The aim is to find the biaxial strain in the (100) plane at which Si3Ge3N8 (Cc) has a minimum direct gap of 3.47 eV, to within 0.01 eV. Each trial setting is calculated with PBEsol using VASP. Runs are available at -1.5, -1, -0.5 and 0 % and at no other settings.

At 0 %, the starting point, the calculation yields 3.40 eV. With the starting setting at the edge of what is available and its result below the target, the search can only proceed in one direction. It moves to −0.5 %, where the calculation returns 3.44 eV. A straight line through the last two runs reaches the target at about −0.88 %. The nearest available setting is −1 %, which gives 3.47 eV. That is within the tolerance, and the search stops here, after three runs in total.